The task: find among 16 crystals that contain zinc one whose band gap is 1.04 eV, within 0.20 eV. I worked through the candidates one at a time with PBEsol in VASP 6.6.1. Earlier calculations already give the mean nearest-neighbour distance of each candidate, and I have collected them in the table below.

| candidate | structure | mean nearest-neighbour distance (Å) |
|---|---|---|
| Mg10ZnAs | Amm2 | 2.99 |
| LiZnAlF6 | P312 | 1.86 |
| Nb2ZnCdS7 | C2 | 2.29 |
| MgZn3O4 | Imm2 | 1.98 |
| ZnCdAu2 | P2/m | 2.83 |
| ZnAlPd5Pt | P4/mmm | 2.72 |
| Zn3WN4 | Pm | 1.89 |
| K2ZnCdO3 | P2_1 | 2.18 |
| Zn2Hg4Te3S3 | P3m1 | 2.57 |
| MgZn3O4 | R-3m | 2.12 |
| Mn3Zn2Au | P-3m1 | 2.59 |
| Na6ZnGa2 | C2/m | 2.87 |
| ZnGe2SnN4 | Cm | 1.90 |
| MgZn4Se5 | R3m | 2.45 |
| Rb2ZnSeSO6 | R-3m | 1.92 |
| Zn3Mo | Cu3Au type | 2.69 |

Among crystals that contain zinc, earlier results suggest that a larger mean nearest-neighbour distance mostly goes with a smaller band gap. That gave me a way to choose.

The search opens with Zn2Hg4Te3S3, whose band gap turns out to be 0.00 eV. Since the value is too low, I chose Nb2ZnCdS7, with a mean nearest-neighbour distance of 2.29 Å, which is smaller. The result is 0.64 eV. Drawing a straight line through the last two results, I expect the target near a mean nearest-neighbour distance of 2.12 Å. The closest candidate left is MgZn3O4 (R-3m), at 2.12 Å, which gives 1.51 eV. By a straight line through the last two points, the target should lie at a mean nearest-neighbour distance near 2.21 Å. I chose K2ZnCdO3 (2.18 Å) and got 0.98 eV. That meets the target of 1.04 eV, so this crystal is the one.